Searching crystals of space group Cc for a chosen band gap

There are 10 crystals of space group Cc to choose from. We want one whose band gap is 1.3 eV, to within 0.1 eV. The band gap is calculated for each candidate in turn, with SIESTA at the AM05 level. All calculations start from structures relaxed with PBEsol.

The mean atomic mass is already known for every candidate. It is listed below.

```
candidate,mean atomic mass (u)
MnFeP2,43.2
Ge2PNO,41.2
AlGa3Sb4,90.4
Cu2GeS3,49.3
GaInS3,56.1
TiGeN2O,32.9
In2Se3,93.3
Mg2HfSiO6,35.1
Mg2SiGeO6,24.5
SiGeAs2O,53.3
```

The choice is guided by earlier results for crystals of space group Cc. They show that a higher mean atomic mass mostly comes with a smaller band gap.

Candidate 1 is Mg2SiGeO6. It gives 3.3 eV. Above target. The next choice is GaInS3, with a higher mean atomic mass of 56.1 u. Its result is 1.3 eV. This crystal matches the target within the tolerance. The search is done.